Out of 12 crystals that contain rubidium, one is sought whose maximum atomic spin moment equals 4.207 μB within 0.100 μB. The maximum atomic spin moment is computed candidate by candidate with r2SCAN in the unnamed code. Earlier calculations give the volume per atom of each candidate. The values are listed below.

```
candidate,structure,volume per atom (Å³)
RbCeSeO,Pmm2,31.7
Rb2OsBr6,Fm-3m,32.1
RbCoCl3,P6_3/mmc,25.4
Rb3Mo2Cl9,P6_3/mmc,27.8
RbK2Mn2F7,I4/mmm,15.9
RbErO2,R-3m,16.8
RbNaCuBr4,I-4m2,36.5
RbFeBr4,P4/mmm,35.6
RbMnF3,cubic perovskite,15.1
RbFeCl3,P6_3/mmc,25.8
RbKCuBr4,I-4m2,37.8
Rb3Cr2Cl9,P6_3/mmc,27.1
```

In crystals that contain rubidium, the maximum atomic spin moment and the volume per atom have mostly varied in opposite directions in earlier results. The search relies on this tendency when choosing candidates.

For the first candidate, RbCoCl3, the maximum atomic spin moment is 2.594 μB.

The result is below the target. Moving to a smaller volume per atom leads to RbK2Mn2F7, whose volume per atom is 15.9 Å³. The calculation gives 4.204 μB.

With this result the sought crystal is found. The search is complete.